# Searching crystals that contain boron for a crystal of given volume per atom

Goal: find, among 12 crystals that contain boron, one with a volume per atom of 17.6 Å³ (±1.0 Å³). Each candidate is calculated in turn with PBE in VASP 6.6.1.

Candidates and their known mean atomic mass:

\begin{tabular}{lr}
\hline
candidate & mean atomic mass (u) \\
\hline
RbReB2 (P4mm) & 73.32 \\
ZrB (rock salt) & 51.02 \\
B3C2 (R-3m) & 11.29 \\
ZrB3Se2 (R-3m) & 46.93 \\
B3N2 (P-6m2) & 12.09 \\
BC (Pmmm) & 11.41 \\
GaBAs2 (R3m) & 57.59 \\
CsB (WC type) & 71.86 \\
ZrNb2B4 (Immm) & 45.75 \\
Ba3B2 (Immm) & 86.72 \\
Al3BSb2 (Cmmm) & 55.88 \\
MgPd3B3 (Pm-3m) & 53.71 \\
\hline
\end{tabular}

Earlier results for crystals that contain boron show that a higher mean atomic mass mostly goes with a larger volume per atom, which guides the choice here.

First up: CsB, giving 38.1 Å³.

Above the target. A lower mean atomic mass is tried with B3N2 (12.09 u), which gives 8.1 Å³.

Fell short. Next, ZrNb2B4, whose mean atomic mass is higher at 45.75 u, gives 11.0 Å³.

As the value fell short of the target, GaBAs2, whose mean atomic mass is higher at 57.59 u, was calculated next and gave 18.7 Å³.

A linear estimate from the last two points gives a mean atomic mass of about 55.90 u. Al3BSb2 (55.88 u) is nearest and gives 21.6 Å³.

Al3BSb2 breaks the rule of thumb and moves away from the target. The mean atomic mass isn't everything. Since the value is too high, the next candidate is ZrB3Se2, whose mean atomic mass is lower (46.93 u). Result: 17.7 Å³.

This crystal fits, so the search stops.